This section searches 13 crystals of space group I-4 for an effective electron mass of 0.259 mₑ ± 0.030 mₑ. Calculations use PBEsol in VASP, one candidate at a time.

For each candidate, the band gap from earlier calculations is listed below.

```
candidate   band gap (eV)
GaAg2BS4             1.57
BNO4                 6.39
Cd4SiGeO8            1.35
ZnAg2SiTe4           0.59
Al2HgS4              2.16
BPO4                 7.31
LiGeBS4              2.53
ZrSiGePbO8           1.40
SiGeSn2O8            1.59
SrCaGaSbO6           1.90
BAsO4                4.38
GaNO4                4.24
HfSi2SnO8            3.00
```

For crystals of space group I-4, earlier results indicate that the effective electron mass is mostly larger where the band gap is larger. Candidates are selected accordingly.

BPO4 is calculated first. Result: 0.575 mₑ. This is too high, so a crystal with a smaller band gap is next: BNO4, with 6.39 eV. It gives 2.036 mₑ. With BNO4, the search moved away from the target, showing that band gap is not all that counts. Since the value is above the target, Cd4SiGeO8 is chosen for its smaller band gap (1.35 eV). Result: 0.255 mₑ. Search complete: this crystal meets 0.259 mₑ.